Here the task is to find, among 11 crystals that contain sulfur, a crystal with a minimum direct gap of 1.49 eV, within 0.10 eV. The minimum direct gap is calculated in GPAW 26.7.0 with r2SCAN, candidate by candidate.

Earlier calculations give the mean nearest-neighbour distance of each candidate, as listed below.

\begin{tabular}{lrr}
\hline
candidate & structure & mean nearest-neighbour distance (Å) \\
\hline
Zn5HgTe3S3 & P3m1 & 2.4641 \\
TlBS3 & P2\_1/c & 2.1687 \\
MgHgS2 & R3m & 2.4838 \\
ZrSnSe2S2 & P-4 & 2.4634 \\
ZnCdSeS & Pmc2\_1 & 2.4305 \\
Sn2SeS3 & Imm2 & 2.5987 \\
Li2S & Pn-3m & 2.2687 \\
Cd4Hg2Te4SeS & C2 & 2.7149 \\
CdS & wurtzite & 2.5415 \\
Li2Ga2TeS3 & C2 & 2.3734 \\
ZnHgSeS & Pmm2 & 2.4380 \\
\hline
\end{tabular}

Earlier results for crystals that contain sulfur show that those with a larger mean nearest-neighbour distance mostly have a smaller minimum direct gap. This relation guides the choice among the candidates.

1. The search starts with Sn2SeS3, which gives 1.05 eV.
2. Since the value is too low, MgHgS2 is chosen next for its smaller mean nearest-neighbour distance of 2.4838 Å. It yields 1.20 eV.
3. The last two results, joined by a straight line, point to a mean nearest-neighbour distance of about 2.2617 Å. The next candidate is Li2S, whose mean nearest-neighbour distance of 2.2687 Å comes closest, and it gives 3.59 eV.
4. A linear estimate from the last two results places the target near a mean nearest-neighbour distance of 2.4577 Å. The closest remaining candidate is ZrSnSe2S2, at 2.4634 Å, which yields 1.47 eV.

This crystal meets the target, and the search ends after four runs.